At what biaxial strain in its plane does BaSn2PbF8 (single layer) have a mean nearest-neighbour distance of 2.2561 Å, within 0.0010 Å? Calculations with PBE+D3(BJ) in SIESTA 5.4.2 answer this. Of all possible settings, only -1.5, 0, +1.5 and +3 % are covered by calculations.

The first run, at 0 %, gives 2.2633 Å. So far the result is too high, and stretching a crystal usually moves its atoms apart. The search therefore moves to -1.5 %, which gives 2.2556 Å. With that, the result lies within the tolerance, and the search stops after two runs.